This example searches among 11 crystals that contain nickel. The goal is an elastic constant C44 of 97.88 GPa, within 3.00 GPa. Each run calculates one candidate with EAM in LAMMPS.

We already know the mean nearest-neighbour distance of every candidate from earlier calculations. The values are as follows.

```
candidate   structure  mean nearest-neighbour distance (Å)
CoNi3Cu4          R3m                               2.5101
FeNi2Pd           R3m                               2.5232
Ni3Au      Cu3Au type                               2.5963
Fe7Co4Ni3        P4mm                               2.4578
Fe2Co2Ni         I4mm                               2.4489
Ni3Ag2           R-3m                               2.5741
Al2CoNi        I4/mmm                               2.4574
Ni6PdPt        P4/mmm                               2.5360
Fe2Co2Ni          R3m                               2.5114
Ni3Cu      Cu3Au type                               2.5057
Ti2NiW         P4/mmm                               2.6855
```

Earlier results for crystals that contain nickel show that those with a larger mean nearest-neighbour distance mostly have a lower elastic constant C44. We use this to choose the next candidate.

1. Start with Ni3Au. Its elastic constant C44 is 73.11 GPa.
2. Too low. We move to a smaller mean nearest-neighbour distance and choose Ni6PdPt (2.5360 Å). This gives 99.23 GPa.

This crystal is the one we were looking for.